Adjusting the share of Ba replaced by Sr to reach a set volume per atom in BaO (rock salt)

The aim was to find the share of Ba replaced by Sr for which BaO (rock salt) has a volume per atom of 20.940 Å³, to a tolerance of 0.200 Å³. Calculations were carried out with MACE-MPA-0 in MACE 0.3.16. Runs are available at 0, 25, 50, 75 and 100 % and at no other settings.

The first calculation, at 75 %, gave 18.735 Å³. The value is too low, and one point alone does not indicate the direction of the trend. A second run at 25 % gave 20.870 Å³. The search therefore converged at 25 %, with 20.870 Å³, after two runs.